This search goes through 15 cadmium-doped crystals, calculating one substitution energy at a time with PBEsol in the unnamed plane-wave code, until one comes within 0.400 eV of 1.619 eV.

Earlier calculations give the distance to the site's neighbours for every candidate, as shown in the following table.

```
candidate,crystal structure,defect,mean distance to neighbours (Å)
InGaZnO4,R3m,"Cd-doped, cell of 28 atoms",2.129
GaAlP2,R3m,"Cd-doped, cell of 28 atoms",2.511
In3AgP2Se2,P-4m2,"Cd-doped, cell of 32 atoms",2.530
La2Zn2SbAsO2,P4mm,"Cd-doped, cell of 32 atoms",2.841
Mg3Sc2Ru,P4/mmm,"Cd-doped, cell of 54 atoms",3.124
Ni4CuAuSn2,R-3m,"Cd-doped, cell of 32 atoms",2.781
Sc2GaN3,Cmc2_1,"Cd-doped, cell of 36 atoms",2.295
Al3Cu,P4/mmm,"Cd-doped, cell of 32 atoms",2.907
InTe,–,"Cd-doped, sheet, cell of 36 atoms",2.793
CuAgHgGeTe4,I-4,"Cd-doped, cell of 40 atoms",2.827
ScInCu2O4,P-3m1,"Cd-doped, −1% biaxial strain in the (0001) plane, cell of 32 atoms",2.250
AlGa2In3P6,C2,"Cd-doped, cell of 36 atoms",2.511
SiO2,P4_12_12,"Cd-doped, cell of 24 atoms",2.073
ZrO2,P4_2/nmc,"Cd-doped, cell of 48 atoms",2.189
CaPd5,P6/mmm,"Cd-doped, cell of 36 atoms",3.254
```

We can narrow the search with a trend seen in earlier results for cadmium-doped crystals: those with a larger distance to the site's neighbours mostly have a lower substitution energy.

1. For Cd-doped InGaZnO4, the first candidate, the calculated substitution energy is 3.875 eV.
2. Too high. The next choice is Cd-doped Sc2GaN3, with a larger distance to the site's neighbours of 2.295 Å, and it yields 5.741 eV.
3. Here the rule of thumb fails: the result for Cd-doped Sc2GaN3 lies further from the target. Other things besides the distance to the site's neighbours matter, and we go on. Since the result is above the target, we look for a larger distance to the site's neighbours. Cd-doped Ni4CuAuSn2, at 2.781 Å, gives 0.701 eV.
4. Since the result is below the target, we look for a smaller distance to the site's neighbours. Cd-doped In3AgP2Se2, at 2.530 Å, gives 0.604 eV.
5. The result for Cd-doped In3AgP2Se2 went the wrong way, despite the rule of thumb. The distance to the site's neighbours alone does not settle the question, so we keep searching. Since the result is below the target, we look for a smaller distance to the site's neighbours. Cd-doped GaAlP2, at 2.511 Å, gives 1.391 eV.

This result meets the tolerance, so this crystal is the one we wanted.